### Reaching a target density for SrWO4 (I4_1/a) by adjusting the biaxial strain in the (001) plane

In this example we search for a value of the biaxial strain in the (001) plane. At that value, the density of SrWO4 (I4_1/a) should be 6.650 g/cm³, give or take 0.020 g/cm³. We use PET-OMAD-S in UPET for every run. Only the following settings can be chosen for a run: -4.5, -3, -1.5 and 0 %.

We begin at 0 %. The first run gives 6.438 g/cm³. The current value is too low. Here the physics helps, since stretching a crystal usually lowers its density. The next setting is therefore −1.5 %. It gives 6.548 g/cm³. Let us use a straight line through the last two results. It suggests about −2.9 %. The closest setting we can run is −3 %. The result there is 6.658 g/cm³. This value lies within the tolerance. The search ends after three runs.